Question: at which pressure does Rb2AgBiCl6 (P4/mmm) reach a mean nearest-neighbour distance of 2.785 Å, to within 0.007 Å? The answer comes from PET-MAD-S 1.6 calculations run in UPET. Keep in mind that results exist only at 0, 2, 4 and 8 GPa.

At 0 GPa, the first result is 2.821 Å. So far the result is too high. We know that pressure usually brings the atoms closer together, so the search moves to 4 GPa. That run gives 2.748 Å.

From the last two runs, a linear estimate gives roughly 2.0 GPa. The next run is at 2 GPa, the nearest available, and gives 2.781 Å. This is close enough to the target of 2.785 Å, and the search ends after three runs.